Using SCAN in GPAW, we calculate the band gap of candidates from a set of 13 crystals of four elements, one at a time, until one lies within 0.10 eV of 3.93 eV. All structures used here were first relaxed with PBEsol.

The following table gives the known mean atomic mass for each candidate.

| candidate | structure | mean atomic mass (u) |
|---|---|---|
| Al2BSbAs2 | P3m1 | 56.1 |
| YScIn2N4 | Pmm2 | 52.4 |
| AlGaCu2O4 | P312 | 36.0 |
| Al3Ga3As4P2 | Cm | 54.3 |
| ScGa2InO6 | R3 | 39.5 |
| Na2TaNbO6 | Fm-3m | 41.6 |
| AlGaB2N4 | P-42m | 21.8 |
| RbLiTa2O6 | Pmm2 | 55.0 |
| Cu2ZnSnS4 | Pmn2_1 | 54.9 |
| HfNi6Si3Ge3 | P-6m2 | 64.1 |
| SnGeSiC | P3m1 | 57.9 |
| AlGaCu2O4 | P-31m | 36.0 |
| AlGaCu2O4 | P-3m1 | 36.0 |

Among crystals of four elements, a higher mean atomic mass mostly goes with a smaller band gap, according to earlier results. That helps us decide which candidate to try. Our first candidate, RbLiTa2O6, gives a band gap of 2.59 eV. That is too low, so we move to a crystal with a lower mean atomic mass: Na2TaNbO6, at 41.6 u. It gives 2.44 eV. The result for Na2TaNbO6 breaks the rule of thumb, a reminder that the mean atomic mass is not the only factor. The search continues. Since the result is too low, the next candidate should have a lower mean atomic mass. We take AlGaB2N4 (21.8 u) and get 3.89 eV. That matches the target within the tolerance, and the search ends with this crystal.